At which biaxial strain in the (001) plane does the maximum atomic spin moment of Mn3Co3Pt2 (P4mm) reach 3.423 μB, within 0.004 μB? We answer this with PBE calculations in Quantum ESPRESSO. Only a fixed set of settings can be used. These are -2, -1, 0, +1 and +2 %.

At -1 %, the first run gives 3.455 μB. This lies above the target. A second run at 0 % shows the direction. It gives 3.476 μB. A linear estimate puts the target at about -2.5 %. We choose the nearest setting, -2 %. The run gives 3.426 μB. The result lies within the tolerance of the target value. We stop.